The 11 germanium-doped crystals that contain oxygen considered here are calculated one at a time with SevenNet-0 in SevenNet 0.13.0, until one gives a change in volume per atom of 3.71 % within 0.20 %.

Earlier calculations give the distance to the site's neighbours of every candidate, as set out in the following table.

| candidate | crystal structure | defect | mean distance to neighbours (Å) |
|---|---|---|---|
| BPO4 | I-4 | Ge-doped, cell of 30 atoms | 1.7544 |
| SrAs2O6 | P-31m | Ge-doped, cell of 27 atoms | 1.9187 |
| Al3GaO6 | R3 | Ge-doped, cell of 40 atoms | 1.9805 |
| LaYAl2O6 | Imm2 | Ge-doped, cell of 40 atoms | 1.9123 |
| Al2NiO4 | spinel | Ge-doped, cell of 56 atoms | 1.9325 |
| AlGa2InO6 | R3 | Ge-doped, cell of 40 atoms | 1.9955 |
| YGaO3 | Pnma | Ge-doped, cell of 40 atoms | 1.9509 |
| AlCuO2 | R-3m | Ge-doped, cell of 28 atoms | 1.9290 |
| LuVO4 | I4_1/a | Ge-doped, cell of 24 atoms | 1.7902 |
| LaSc2RuO6 | R3 | Ge-doped, cell of 40 atoms | 1.9725 |
| CsPH2O4 | P2_1/m | Ge-doped, cell of 32 atoms | 1.7703 |

The choice is guided by earlier results for germanium-doped crystals that contain oxygen, in which a larger distance to the site's neighbours is mostly accompanied by a smaller change in volume per atom.

1. Starting with Ge-doped AlCuO2, one obtains 1.23 %.
2. The result falls short of the target. The next candidate is therefore Ge-doped LuVO4, whose distance to the site's neighbours is smaller at 1.7902 Å, and it yields -0.25 %.
3. Ge-doped LuVO4 does not follow the expected tendency: its result moves away from the target, so factors other than the distance to the site's neighbours play a part. With the result below the target, Ge-doped BPO4 follows, having a distance to the site's neighbours of 1.7544 Å, which is smaller. Its result is 3.59 %.

With the target of 3.71 % met within the tolerance, the search ends here, after three runs, with this crystal.